The question is which of these 12 films that contain sulfur has an ionisation energy of 6.55 eV, within 0.08 eV. The ionisation energy is calculated with HSE06 in VASP 6.6.1, one candidate at a time. All geometries come from an earlier relaxation with PBEsol.

For each candidate, the band gap from earlier calculations is as follows.

| candidate | crystal structure | film | band gap (eV) |
|---|---|---|---|
| VGaS4(110) | Cmcm | 16.9 Å | 1.50 |
| Na2YBiS4(11-20) | – | 8 Å, Y at the surface | 3.47 |
| Al2S3(10-10) | R-3c | 7.0 Å | 3.23 |
| Ge3TeSeS(11-20) | P3m1 | 9.9 Å | 0.93 |
| ZnBe3Se2S2(11-20) | R3m | 3.6 Å | 4.75 |
| GeSn2Te2S(11-20) | P3m1 | 6.3 Å | 0.67 |
| CuBS2(110) | I-42d | 7.0 Å | 2.56 |
| ZnS(110) | zinc blende | 9.5 Å | 3.67 |
| Zn3Cd2SeS4(11-20) | R3m | 7.9 Å | 3.00 |
| CdHgS2(11-20) | P3m1 | 8.3 Å | 2.33 |
| Cd3TeSeS(11-20) | P3m1 | 4.3 Å | 2.89 |
| NaBS2(010) | P2_1/c | 8.2 Å | 3.26 |

The choice follows a trend seen in earlier results for films that contain sulfur: those with a larger band gap mostly have a higher ionisation energy as well. First up is Al2S3(10-10). Its ionisation energy comes out at 6.94 eV. That is too high, so the next pick has a smaller band gap: CuBS2(110), with 2.56 eV. It gives 6.19 eV. Drawing a straight line through the last two results gives a band gap of roughly 2.88 eV. The closest remaining match is Cd3TeSeS(11-20) at 2.89 eV, with a result of 6.18 eV. Cd3TeSeS(11-20) broke the rule of thumb and moved the result away from the target, so more than the band gap is involved. The search continues. To bring the value up, the next candidate has a larger band gap: Zn3Cd2SeS4(11-20) (3.00 eV). The result is 6.60 eV. With this result inside the tolerance, the search is complete after four runs.